Search over biaxial strain in the (001) plane for a target density of In2TeS (Ima2)

Calculations with PBEsol in VASP were used to find at which biaxial strain in the (001) plane the density of In2TeS (Ima2) came to 5.98 g/cm³, within 0.02 g/cm³. Only -2.4, -1.2, 0, +1.2 and +2.4 % were available as settings for the runs.

The first calculation was done at 0 % and gave 5.83 g/cm³. At this point the result was too low. It is known that stretching a crystal usually lowers its density, so the search moved to -1.2 %. This gave 5.92 g/cm³. From the last two runs, a linear estimate placed the target near -2.0 %. The closest setting that could be used was -2.4 %, where the value was 5.99 g/cm³. This met the target within the tolerance. In all, three runs were made.